# Screening films with (11-20) faces by surface energy

Using PET-MAD-S 1.6 in UPET 0.3.1, we calculate the surface energy of 14 films with (11-20) faces one after another until one reaches 3.09 J/m² within 0.10 J/m². The table below lists the mean nearest-neighbour distance of each candidate from earlier calculations.

```
candidate         crystal structure    film  mean nearest-neighbour distance (Å)
CdPbTe2(11-20)                 R-3m   4.5 Å                               2.8596
BaSi2(11-20)                 P6/mmm  16.4 Å                               2.7345
ZrBeB(11-20)                  P-6m2   6.8 Å                               2.0785
Al6Ag(11-20)                    R-3  11.3 Å                               2.7568
GaBP2(11-20)                   P3m1   7.0 Å                               2.0310
AgInTe2(11-20)                  R3m   7.0 Å                               2.7404
CaCdF4(11-20)                  R-3m   3.8 Å                               2.2199
ZnAlInS4(11-20)                 R3m   4.0 Å                               2.3359
Zn3BeSeS3(11-20)                R3m   3.8 Å                               2.1794
CaMg2Bi2(11-20)               P-3m1   7.1 Å                               2.9603
Hg2TeSe(11-20)                 P3m1   6.9 Å                               2.6743
VN(11-20)                  P6_3/mmc   4.1 Å                               1.9365
MgZnTe2(11-20)                 P3m1   8.9 Å                               2.6438
GeTe(11-20)                     R3m   4.2 Å                               2.7737
```

In earlier results for films with (11-20) faces, the surface energy is mostly lower where the mean nearest-neighbour distance is larger. This guides which candidate we examine next.

1. For MgZnTe2(11-20), the first candidate, we obtain a surface energy of 0.31 J/m².
2. To bring the value up, we select VN(11-20), whose mean nearest-neighbour distance of 1.9365 Å is smaller, and obtain 3.16 J/m².

With this result, the search finds the crystal that matches the target of 3.09 J/m².